Which of 13 crystals that contain barium has a formation energy of −2.87 eV/atom, within 0.05 eV/atom? The formation energy is calculated with RPA@r2SCAN in VASP for one candidate at a time. The geometries had been optimized with HSE06 prior to the calculations reported here.

Each candidate's mean atomic mass is known in advance and appears in the following table.

```
candidate	mean atomic mass (u)
BaS2 (Immm)	67.2
BaCaSn2O6 (P4/mmm)	51.1
Ba2TiSnO6 (Fm-3m)	53.7
BaHfAl2O6 (R32)	46.6
Ba2ZrSnO6 (Fm-3m)	58.1
BaNiO2 (Cmcm)	57.0
BaTaNO2 (P4mm)	72.9
BaTiAl2O6 (R32)	33.5
BaSiO3 (cubic perovskite)	42.7
BaZrAl2O6 (R32)	37.9
BaSr3O8 (Immm)	44.0
BaSrO2 (P4/mmm)	64.2
BaSrTi2O6 (R3m)	41.7
```

Among crystals that contain barium, a higher mean atomic mass mostly goes with a higher formation energy, according to earlier results. The search makes use of this.

The search starts with BaTaNO2, whose formation energy comes out as −2.56 eV/atom. Because the result is too high, BaSrO2 is calculated next. Its mean atomic mass of 64.2 u is lower, and it yields −2.87 eV/atom. This crystal fulfils the condition, which concludes the search.